### HfSiC2 (P3m1): band gap against strain along [1-100] under uniaxial stress

At which strain along [1-100] under uniaxial stress does the band gap of HfSiC2 (P3m1) reach 1.14 eV, within 0.01 eV? Calculations with PBE in GPAW answer this. Calculations can be done for -2.4, -1.6, -0.8 and 0 % and for no other setting.

The first run, at -1.6 %, gives 1.09 eV. Too low so far. To find the direction, we try -2.4 %. The result is 1.04 eV. A linear estimate from the last two runs points to about -0.80 %. We run at -0.8 %, the closest setting available. The result is 1.14 eV. This result meets the target. The search stops after three runs.